Using WC in PySCF, we calculate the density of states near the Fermi level of 14 crystals of three elements one at a time until one lies within 0.05 states/eV per atom of 0.21 states/eV per atom. Before the calculations, each structure was relaxed using r2SCAN.

Each candidate's mean atomic mass is already available. The table lists it.

| candidate | structure | mean atomic mass (u) |
|---|---|---|
| Ga3AsN2 | P3m1 | 52.0 |
| Nb2AsC | P6_3/mmc | 68.2 |
| CuRuMo2 | P4mm | 89.1 |
| CuPtMo2 | P4mm | 112.6 |
| ZnPbSe2 | P4mm | 107.6 |
| La2Ag3Pt3 | Amm2 | 148.3 |
| CsGaCl3 | cubic perovskite | 61.8 |
| CuIrMo2 | P4mm | 111.9 |
| La2BiTe | I4_1/amd | 153.6 |
| ZnPbS2 | P4mm | 84.2 |
| CuRhMo2 | P4mm | 89.6 |
| AlBSb2 | R3m | 70.3 |
| GaInN2 | P-6m2 | 53.1 |
| PdIrGe | P4/nmm | 123.8 |

Earlier results for crystals of three elements show that those with a higher mean atomic mass mostly have a higher density of states near the Fermi level. This guides the choice of the next candidate.

The search begins with Nb2AsC, which gives 0.35 states/eV per atom.

The value is too high. GaInN2, with a lower mean atomic mass of 53.1 u, comes next and gives 0.04 states/eV per atom.

The last two results, joined by a straight line, point to a mean atomic mass near 61.4 u. Running CsGaCl3, whose mean atomic mass of 61.8 u is the nearest among those left, gives 0.18 states/eV per atom.

The result matches the target of 0.21 states/eV per atom, so this is the crystal sought. The search ends after three runs.